We sought the strain along the line at right angles to a shortest lattice vector under uniaxial stress at which GeSnS4 (single layer) had a mean nearest-neighbour distance of 2.458 Å, within 0.001 Å, and answered the question with PBE in VASP. Only the settings -2, -1, 0, +1 and +2 % were open to calculation.

The first run, at -1 %, gave 2.467 Å.

The value obtained so far was too high. Since stretching a crystal usually moves its atoms apart, the next run used -2 %, which gave 2.458 Å.

It fell within the tolerance, so the search stopped at this point.